# Search over pressure for a chosen minimum direct gap of N (C2/c)

The aim is to find the pressure that brings the minimum direct gap of N (C2/c) to 6.513 eV, with a tolerance of 0.040 eV. Runs were done with rVV10 in the unnamed plane-wave code. It should be kept in mind that calculations are possible at 0, 2, 4, 6 and 8 GPa and at no other settings.

Starting at 0 GPa, the result is 7.237 eV. A result that is too high at the edge of the range leaves only one direction open. Accordingly, 2 GPa was chosen next, giving 6.866 eV. From a straight line through the two most recent results, the target should be met near 3.9 GPa. The run was made at 4 GPa, the nearest possible setting, giving 6.675 eV. A straight line through the last two runs reaches the target at about 5.7 GPa. The nearest available setting is 6 GPa, which gives 6.530 eV. The result is close enough to the target of 6.513 eV, and four runs were needed in total.